**Setting strain along [110] under uniaxial stress for a target minimum direct gap in GaPb2SbO6 (P4/mmm)**

The question is at which strain along [110] under uniaxial stress the minimum direct gap of GaPb2SbO6 (P4/mmm) reaches 0.372 eV, within 0.010 eV. Calculations with LDA in GPAW 26.7.0 answer it. The structures used here come from an earlier relaxation with PBEsol. Each run must use one of the settings 0, +0.75, +1.5 and +2.25 %.

The search starts at 0 %. The value there is 0.443 eV. The first setting tried was the outermost one available. The value it produced was too high. Only one direction is left open. The next run uses +0.75 % and returns 0.375 eV. The tolerance is met. The search is complete after two runs.